For MgAlGaO4 (Imma), the question is which biaxial strain in the (001) plane brings the density to 4.473 g/cm³ within 0.007 g/cm³. Calculations with PET-OMAD-S in UPET 0.3.1 were used to find out. In practice, runs were possible at the following settings and no others: -2, -1, 0, +1 and +2 %.

The search began with a run at -1 %, giving 4.428 g/cm³. It is known that stretching a crystal usually lowers its density. As the result up to this point was too low, this pointed towards -2 %, which gave 4.469 g/cm³. This is within the tolerance, so the search ended here.